Which of 15 crystals of space group P3m1 has a band gap of 4.6 eV, within 0.1 eV? To answer this, the candidates are calculated one at a time with RPBE in Quantum ESPRESSO. The crystal structures had been relaxed with PBE before these calculations.

The candidates and their known values of mean atomic mass are shown below.

<table>
<tr><th>candidate</th><th>mean atomic mass (u)</th></tr>
<tr><td>Si3GeO8</td><td>23.7</td></tr>
<tr><td>Ca3Se2S</td><td>51.7</td></tr>
<tr><td>AlInSbAs</td><td>84.6</td></tr>
<tr><td>ZnCdTeSe</td><td>96.1</td></tr>
<tr><td>ZrHf2C2N</td><td>81.0</td></tr>
<tr><td>La5AlO9</td><td>57.7</td></tr>
<tr><td>AlGa2N3</td><td>34.7</td></tr>
<tr><td>Al7InN8</td><td>26.0</td></tr>
<tr><td>AlGa2Sb3</td><td>88.6</td></tr>
<tr><td>HfTiCrN3</td><td>53.4</td></tr>
<tr><td>AlGa2P3</td><td>43.2</td></tr>
<tr><td>Si3SnO8</td><td>27.6</td></tr>
<tr><td>ScGaBN3</td><td>27.9</td></tr>
<tr><td>AlGa2As3</td><td>65.2</td></tr>
<tr><td>AlIn3N4</td><td>53.4</td></tr>
</table>

Earlier work on crystals of space group P3m1 gives a rule. A higher mean atomic mass mostly means a smaller band gap. The search follows this rule.

AlGa2N3 is the first candidate. Its band gap is 2.3 eV. This falls short of the target. The next crystal, Si3GeO8, has a lower mean atomic mass of 23.7 u. Its result is 4.7 eV. The value is close enough to 4.6 eV. This crystal is therefore the answer.